## Finding the biaxial strain in the (10-10) plane that gives LaRu3Si2 (P6/mmm) the mean nearest-neighbour distance we want

At what biaxial strain in the (10-10) plane does the mean nearest-neighbour distance of LaRu3Si2 (P6/mmm) reach 2.5379 Å, to within 0.0010 Å? In this example we answer that question with PBEsol calculations in VASP 6.6.1. We are limited to a fixed set of settings here, namely -1, 0, +1 and +2 %, so no other values can be chosen.

A first run at 0 % returns 2.5537 Å. At the moment the value is too high. It helps to recall that stretching a crystal usually moves its atoms apart. Following this, we choose −1 %, and the result is 2.5383 Å. This is near enough to 2.5379 Å, so we stop after two runs.